Screening crystals of space group P4/mmm for a target effective electron mass

We looked for a crystal with an effective electron mass of 0.48 mₑ, give or take 0.01 mₑ, among 12 crystals of space group P4/mmm. Candidates were calculated one by one with AM05 in SIESTA.

Earlier calculations give the band gap of each candidate, listed below.

| candidate | band gap (eV) |
|---|---|
| BaSr2Hf3O9 | 3.56 |
| KCuCl2 | 0.44 |
| Mg3ZnSe4 | 0.47 |
| SnPb3Te4 | 0.37 |
| Ba2ScTaO6 | 0.98 |
| CsPbIF2 | 1.98 |
| BaSr2Zr3O9 | 3.13 |
| KBaI2Br | 3.57 |
| SrLi2TaNbO7 | 1.47 |
| CaSn2PbO6 | 0.95 |
| YAlN2 | 0.42 |
| ZrGe2SnO6 | 1.49 |

Since earlier results for crystals of space group P4/mmm show a larger band gap mostly going with a larger effective electron mass, the search follows that pattern when choosing candidates.

1. First up is ZrGe2SnO6. Its effective electron mass comes out at 0.29 mₑ.
2. Since that is too low, we pick BaSr2Zr3O9, whose band gap is larger at 3.13 eV. Its result is 0.48 mₑ.

This is the crystal the search was after, found after two runs.